## The mean nearest-neighbour distance of ZrCu2P2 (P-3m1) and the biaxial strain in the (0001) plane needed to reach a given value

The question for ZrCu2P2 (P-3m1) is this: at which biaxial strain in the (0001) plane does its mean nearest-neighbour distance come to 2.37 Å, within 0.01 Å? Calculations with LDA in SIESTA will tell us. We should keep in mind that runs are possible only at -0.8, 0, +0.8 and +1.6 %.

The search opens with a run at 0 %, which gives 2.34 Å.
We know that stretching a crystal usually moves its atoms apart. With the current value too low, this points us toward +1.6 %, and the run there gives 2.37 Å.
That falls within the tolerance, so no further runs are needed, and the search is complete after two runs.